For FeCu2SnS4 (Fmm2), we look for the biaxial strain in the (001) plane that brings the mean nearest-neighbour distance to 2.329 Å, within 0.001 Å. The runs are done with SevenNet-l3i5 in SevenNet 0.13.0. Runs can only be done at -1.5, 0, +1.5 and +3 %. Nothing in between is available.

The first run, at 0 %, gives 2.324 Å. The value so far is too low. Since stretching a crystal usually moves its atoms apart, the next run moves to +3 %, which gives 2.335 Å. A straight line through the two latest runs crosses the target at about +1.4 %. The run at +1.5 %, nearest to this, gives 2.329 Å. The target of 2.329 Å is met within the tolerance, and the search finishes after three runs.